The question is at which pressure the minimum direct gap of CaSe (rock salt) comes to 3.012 eV, within 0.009 eV. It was answered by calculations with revPBE+D3(BJ) using CP2K 2026.2. The settings available for the runs are limited to 0, 1.5, 3 and 6 GPa.

The calculation at 3 GPa, the first of the series, gave 2.969 eV. As the value was too low and the direction of change was not yet known, a second run was made at 6 GPa. It gave 2.878 eV.

By a linear estimate, the target is reached at about 1.6 GPa. The run at the nearest setting, 1.5 GPa, yielded 3.014 eV. This lies within the tolerance, and the search was ended after three runs.